A crystal with the chosen transverse speed of sound among crystals that contain cobalt

I am looking for a crystal among 11 crystals that contain cobalt whose transverse speed of sound is 1.950 km/s, within 0.060 km/s. Each candidate is calculated in turn with MACE-MPA-0 in MACE. The volume per atom of each candidate is known from earlier calculations and is listed below.

```json
[
  {"candidate": "Ta2Co9Mo (R3m)", "volume per atom (Å³)": 11.964},
  {"candidate": "CoCu2Pt (P2/m)", "volume per atom (Å³)": 12.855},
  {"candidate": "ZrHfCo4Si4 (Cmmm)", "volume per atom (Å³)": 13.530},
  {"candidate": "CrCoRuSi (F-43m)", "volume per atom (Å³)": 12.185},
  {"candidate": "ZnCo3C (Pm-3m)", "volume per atom (Å³)": 10.419},
  {"candidate": "MnFe2Co2Ni7 (P-4m2)", "volume per atom (Å³)": 11.283},
  {"candidate": "BaCo2SbAsO8 (R3)", "volume per atom (Å³)": 14.896},
  {"candidate": "Fe2CoPt (P2/m)", "volume per atom (Å³)": 12.922},
  {"candidate": "CoPt3Si8 (Pmmm)", "volume per atom (Å³)": 15.550},
  {"candidate": "Fe2CoRh (Heusler)", "volume per atom (Å³)": 12.740},
  {"candidate": "CoAuSn2 (P-3m1)", "volume per atom (Å³)": 19.833}
]
```

Among crystals that contain cobalt, the volume per atom and the transverse speed of sound have mostly moved in opposite directions in earlier results: where the volume per atom is larger, the transverse speed of sound is usually lower. The search uses this as a guide.

Starting with Fe2CoRh, the transverse speed of sound is 3.102 km/s. Since the value is too high, a larger volume per atom is needed. CoPt3Si8 has 15.550 Å³ and gives 1.941 km/s. With this, the crystal that meets the target of 1.950 km/s is found, and the search ends.